We sought the biaxial strain in the (010) plane at which the mean nearest-neighbour distance of Al5CuPt2 (Pm) reached 2.61 Å to within 0.01 Å, using r2SCAN calculations in VASP 6.6.1. Only the settings -1.5, 0, +1.5 and +3 % were accessible to the calculations.

Starting at 0 %, we obtained 2.56 Å. So far the value had been too low. As stretching a crystal usually moves its atoms apart, the search continued at +3 %, where the result was 2.61 Å. This was within the tolerance, and the search ended after two runs.